The goal was to identify which of 15 crystals that contain zirconium has a formation energy of -1.53 eV/atom to within 0.10 eV/atom. For this purpose, the formation energy was calculated with r2SCAN+D3(BJ)-ATM in the unnamed plane-wave code, one candidate after another. The table below lists the mean nearest-neighbour distance of each candidate, as known from earlier calculations.

| candidate | structure | mean nearest-neighbour distance (Å) |
|---|---|---|
| ZrHfO4 | Cmmm | 2.089 |
| BaZrO3 | I4/mcm | 2.261 |
| Zr4GeO10 | Immm | 2.136 |
| ZrTi3N4O2 | Amm2 | 1.896 |
| Zr3SnS8 | Imm2 | 2.560 |
| Zr3N4 | I-43d | 2.070 |
| ZrHfO4 | P2/c | 2.059 |
| Zr4TiO10 | Immm | 2.147 |
| Zr3Mo3C2N4 | P-3m1 | 2.240 |
| ZrPd7As2 | I4/mmm | 2.583 |
| ZrPtSe2S2 | P2/m | 2.491 |
| ZrTe | WC type | 2.915 |
| Zr4C3O | R-3m | 2.290 |
| ZrTi2VSi4 | Pmmm | 2.573 |
| ZrNbCN | P4/mmm | 2.246 |

Earlier results for crystals that contain zirconium show that those with a larger mean nearest-neighbour distance mostly also have a higher formation energy, and this trend guided the choice among the candidates.

We began with BaZrO3, for which the calculation yields -3.64 eV/atom. As the value lies below the target, the search continued with ZrPd7As2, which has a larger mean nearest-neighbour distance of 2.583 Å and gives -0.58 eV/atom. A straight line through the last two results puts the target at a mean nearest-neighbour distance of about 2.483 Å. Of the candidates left, ZrPtSe2S2 comes nearest, with 2.491 Å. It gives -1.03 eV/atom. A straight line through the last two results puts the target at a mean nearest-neighbour distance of about 2.389 Å. Of those left, Zr4C3O comes nearest (2.290 Å), and it gives -1.56 eV/atom. This candidate is accordingly the crystal in question, which brought the search to an end.